Among 13 crystals of two elements, the workflow seeks one with a maximum zone-centre phonon frequency without LO shift within 20 cm⁻¹ of 1288 cm⁻¹, calculating the maximum zone-centre phonon frequency without LO shift with PBEsol in VASP 6.6.1 for one candidate at a time.

The volume per atom of every candidate is known from earlier calculations and is listed below.

| candidate | volume per atom (Å³) |
|---|---|
| HfN (rock salt) | 11.32 |
| TiAl3 (Cu3Au type) | 15.40 |
| NbFe3 (Fm-3m) | 12.28 |
| CO2 (C2) | 9.22 |
| NiP2 (Pa-3) | 13.11 |
| NiF2 (P4_2/mnm) | 10.93 |
| CuCl (rock salt) | 15.67 |
| Au3Sn (I4/mmm) | 18.47 |
| YNb (WC type) | 22.48 |
| ZnAu (NiAs type) | 18.07 |
| TaW (Fd-3m) | 16.51 |
| AlIn3 (P4/mmm) | 23.38 |
| PtGe2 (fluorite) | 17.98 |

Among crystals of two elements, earlier results show that a larger volume per atom mostly goes with a lower maximum zone-centre phonon frequency without LO shift. This guides the choice of candidates.

TaW comes first and gives 199 cm⁻¹.

Too low. A candidate with a smaller volume per atom is next, CO2 (9.22 Å³), which gives 1291 cm⁻¹.

This crystal is the match, found after two runs.